At which share of P replaced by As does the mean nearest-neighbour distance of BP (zinc blende) come to 1.9794 Å, within 0.0030 Å? This was determined from GFN1-xTB calculations in tblite 0.8.0. Calculations can be carried out at 0, 25, 50, 75 and 100 % only.

The initial run was done at 50 % and yields 2.0038 Å. As the result is too high and the direction is not yet clear from one point, 0 % was tried as well. This gives 1.9810 Å. The target is reached at 0 %, where 1.9810 Å is obtained. This took two runs.